This section describes a search over 12 crystals that contain arsenic. The target is a minimum direct gap of 0.773 eV, with a tolerance of 0.080 eV, and each minimum direct gap is computed with r2SCAN in GPAW, one candidate at a time. The crystal structures had been relaxed with PBE+D3(BJ) before these calculations.

The table below lists the mean atomic mass of each candidate, which is already known.

| candidate | mean atomic mass (u) |
|---|---|
| AgAsNF (R3m) | 53.9 |
| NaAsNF (R3m) | 32.7 |
| As2S3 (P-1) | 49.2 |
| AuBiAsI (R3m) | 151.9 |
| ScVAs2Br2 (Pm) | 67.6 |
| LiAsNF (R3m) | 28.7 |
| TaAsCl8 (P2) | 53.9 |
| AuBiAsBr (R3m) | 140.2 |
| As2Se3 (C2/m) | 77.4 |
| Cd2AsI (R3m) | 106.7 |
| HfTiAs2Br2 (Pm) | 89.3 |
| AuBiAsCl (R3m) | 129.1 |

In crystals that contain arsenic, as earlier results show, the minimum direct gap mostly decreases as the mean atomic mass becomes higher. This served as our guide in the search. Our first candidate, Cd2AsI, gives a minimum direct gap of 0.167 eV. Too low, so we move to a lower mean atomic mass. The candidate As2Se3 has 77.4 u and gives 0.818 eV. This crystal is the one the search was after. Finding it took two runs in total.